Here is how I found the strain along [100] under uniaxial stress at which ZrTiN2 (C2/m) has a volume per atom of 10.83 Å³, to within 0.01 Å³. All runs were done with r2SCAN in VASP 6.6.1. I should add that I can only run the calculations at -4.5, -3, -1.5 and 0 % and at nothing in between.

At 0 %, the first calculation came out at 10.90 Å³. Since the value was too high and stretching a crystal usually gives it more volume, the sensible next step was -3 %. It gave 10.75 Å³. On a straight line through the previous two points the target falls at about -1.4 %. Taking the nearest setting, -1.5 %, gave 10.83 Å³. Since this lies within the tolerance, the search was complete after three runs.